**Finding the shear strain between [11-20] and [1-100] that gives NbSiC2 (R3m) a chosen mean nearest-neighbour distance**

Goal: find the shear strain between [11-20] and [1-100] at which the mean nearest-neighbour distance of NbSiC2 (R3m) equals 1.9617 Å to within 0.0007 Å. Method: PBE calculations in VASP. Only the following settings can be used in a run: 0, +1.8, +3.6 and +5.4 %.

Run 1 is at +5.4 % and gives 1.9533 Å. The result of the first run, made at the edge of the range of settings, was below the target. This leaves settings on one side only. Of these, +3.6 % is run next, with the result 1.9576 Å. A straight line through the last two runs reaches the target at about +1.9 %. The nearest available setting is +1.8 %, and it gives 1.9621 Å. This is within the tolerance, so the search ends.